Finding the share of Nb replaced by Ta that gives NbP (I4_1md) the wanted lattice parameter a

We seek the share of Nb replaced by Ta at which NbP (I4_1md) attains a lattice parameter a of 3.3318 Å to within 0.0005 Å, determining it through r2SCAN calculations in VASP 6.6.1. Only the settings 0, 25, 50, 75 and 100 % are accessible to the calculations, which restricts the comparison to these points.

A calculation at 50 % provides the starting value of 3.3304 Å. This value is too low, and since a single run cannot show which direction to take, a second run is made at 0 %, giving 3.3356 Å. The last two results, joined by a straight line, point to a setting of about 37 %. The nearest one, 25 %, gives 3.3330 Å. Although the neighbouring settings 25 % and 50 % bracket the target of 3.3318 Å, neither result lies within the tolerance, so no setting meets the requirement. Of the two, 25 % comes closest with 3.3330 Å, and linear interpolation places the target at about 37 %.